Calculations with vdW-DF-C09 in SIESTA, done for one candidate at a time, are used to find which of 12 crystals that contain oxygen has an effective electron mass of 0.500 mₑ, within 0.040 mₑ. Geometries come from an earlier relaxation with PBE. Earlier calculations give the following values of band gap for the candidates.

```
candidate      structure  band gap (eV)
BaSc2HfO6            R32          2.776
MgCr2O4             Cmcm          1.377
NaLaTi4Pb2O12      P-42m          1.762
Si3GeO8              R3m          4.564
Zn2Al3GaO8            Cm          2.246
MgZnCdO3            P3m1          0.544
Sr4ZrHfTi2O12     I4/mmm          2.318
MgZn3O4             P3m1          1.166
La3BiCl4O4          I4mm          3.836
AlGaCu2O4          P-3m1          1.237
LaYAl2O6             R32          4.509
SiGeSn2O8           Pmmm          0.672
```

Guiding the choice is a trend seen in earlier results for crystals that contain oxygen: a larger band gap mostly goes with a larger effective electron mass.

1. For Zn2Al3GaO8, the first candidate, the result is 0.288 mₑ.
2. Too low. Moving to a larger band gap, the next choice is BaSc2HfO6 (2.776 eV), which yields 0.484 mₑ.

With this crystal found, the search is complete after two runs.